Matching a wanted transverse speed of sound across crystals that contain lanthanum

Calculations with PET-OMAD-S in UPET, one candidate at a time, look for a transverse speed of sound of 1.925 km/s within 0.080 km/s among 15 crystals that contain lanthanum. Earlier calculations give the mean nearest-neighbour distance of each candidate:

| candidate | mean nearest-neighbour distance (Å) |
|---|---|
| LaSiGe (P6_3/mmc) | 2.7107 |
| LaSb2As3 (P-6m2) | 2.9221 |
| La2Cu2SnPb (P-6m2) | 2.8815 |
| Ca2LaPC (P4mm) | 2.4758 |
| LaRu4As12 (Im-3) | 2.4890 |
| LaAgPb2 (P4/nmm) | 3.1448 |
| LaNbO4 (C2/c) | 1.9775 |
| La3GeI5 (P-1) | 3.0253 |
| LaRu3SiGe (P6_3/mmc) | 2.5853 |
| La3YSe4 (Pm-3m) | 2.9725 |
| CaLa3 (Cu3Au type) | 3.6978 |
| LaPd3 (Cu3Au type) | 2.9196 |
| La3TeS2 (I4/mmm) | 2.9154 |
| LaNi2 (cubic Laves) | 2.7048 |
| LaZnGaPt (R3m) | 2.6884 |

In earlier results for crystals that contain lanthanum, mean nearest-neighbour distances and transverse speeds of sound mostly move in opposite directions: a larger mean nearest-neighbour distance usually means a lower transverse speed of sound. This guides the choice.

La3GeI5 first. Its transverse speed of sound comes out as 0.987 km/s. Since the result falls short, the next pick has a smaller mean nearest-neighbour distance: LaRu4As12 at 2.4890 Å, yielding 3.151 km/s. Linear estimate: mean nearest-neighbour distance of about 2.7928 Å. Closest remaining candidate LaSiGe (2.7107 Å) gives 2.240 km/s. Above the target, so a larger mean nearest-neighbour distance is tried next. La2Cu2SnPb, at 2.8815 Å, gives 1.943 km/s. This crystal is the one looked for, and the search ends here.